## Fe2PBr (P4mm): number of layers needed for a given net spin moment per atom

Target: net spin moment per atom of 1.121 μB for Fe2PBr (P4mm), within 0.002 μB. Setting to vary: number of layers. Calculations with LDA in SIESTA. Structures were relaxed beforehand with a different method, rev-vdW-DF2. Settings are limited to 1, 2, 3 and 4 layers. Other values cannot be run.

First calculation at 1 layer gives 1.214 μB. Too high at the first run, which sat at the edge of the settings. So we can only go one way. The next run uses 3 layers. Result: 1.122 μB. This meets the target of 1.121 μB. Done after two runs.